A search was made for the biaxial strain in the (0001) plane that brought the mean nearest-neighbour distance of TaMoS4 (P-6m2) to 2.4169 Å, within 0.0020 Å, using calculations with PBE+D3(BJ) in GPAW. The calculations were restricted to -2.4, -1.2, 0, +1.2 and +2.4 %, and no other settings were available.

The search began at 0 %, where the result was 2.4339 Å. The current value was too high, and because stretching a crystal usually moves its atoms apart, the search turned to the side this implied. At -1.2 % the result was 2.4255 Å. A linear estimate put the target at approximately -2.4 %. The closest setting that could be used was -2.4 %, where the result was 2.4175 Å. This met the target of 2.4169 Å within the tolerance, and no further runs were made.

All runs from the preceding account are collected in the table below, in chronological order.

```
strain (%)  mean nearest-neighbour distance (Å)
0                                        2.4339
-1.2                                     2.4255
-2.4                                     2.4175
```